The goal is a density of 5.923 g/cm³ for ScSb3Te2Se4 (R3m), give or take 0.006 g/cm³. The question is what biaxial strain in the (0001) plane gets there. We use PBE+D3(BJ) calculations in VASP 6.6.1 to find out. Runs were possible at a fixed set of settings only. These were -1, -0.5, 0, +0.5 and +1 %.

The search begins at 0 %, with a result of 5.986 g/cm³.

The current value is too high. Here the physics helps, since stretching a crystal usually lowers its density. The next setting is therefore +0.5 %. It gives 5.952 g/cm³.

A linear estimate from the last two results points to about +0.93 %. We run the closest setting, +1 %, and get 5.921 g/cm³.

That meets the target of 5.923 g/cm³, so the search is over.